## Finding a match in surface energy among films with (110) faces

The goal is to find, among 8 films with (110) faces, a crystal whose surface energy is 3.07 J/m² to within 0.10 J/m². The surface energy was computed with r2SCAN in VASP, candidate by candidate.

Earlier calculations give the following mean nearest-neighbour distance for the candidates:

```
candidate      crystal structure    film  mean nearest-neighbour distance (Å)
SrB6(110)                  Pm-3m  11.9 Å                               1.8752
Na3BrCl2(110)             I4/mmm   5.7 Å                               2.7764
Cs2IBr(110)               P4/mmm   6.2 Å                               3.7072
W3Mo4(110)                  C2/m  12.9 Å                               2.6449
TiVCN(110)                P4/mmm  10.4 Å                               2.0290
WAs(110)                  I4_1md   7.1 Å                               2.4985
BSi2As(110)                I-42d   3.6 Å                               1.9909
Na2Se(110)          antifluorite  14.5 Å                               2.8873
```

Looking at earlier results for films with (110) faces, those with a larger mean nearest-neighbour distance tend to have a lower surface energy. I used that to pick candidates.

TiVCN(110) comes first, at 1.47 J/m².

The value falls short, so the search moves to a smaller mean nearest-neighbour distance. SrB6(110), with 1.8752 Å, comes out at 3.04 J/m².

This one meets the target of 3.07 J/m², so the search ends here after two runs.